### HfTiSi4 (Amm2): in-plane stress against biaxial strain in the (001) plane

At what biaxial strain in the (001) plane does the in-plane stress of HfTiSi4 (Amm2) reach -9.55 GPa, within 0.90 GPa? To be settled by PW91 calculations in SIESTA. Calculations are limited to the settings -3, -1.5, +1.5 and +3 %.

Run 1, at +3 %, gives 7.84 GPa. -1.5 % next, because the value is too high and more stretching needs more tensile stress. Result: -4.60 GPa. Drawing a straight line through the last two points puts the target near -3.3 %. The closest setting on offer is -3 %. Result: -10.04 GPa. This is close enough to -9.55 GPa, so the search ends here, after three runs.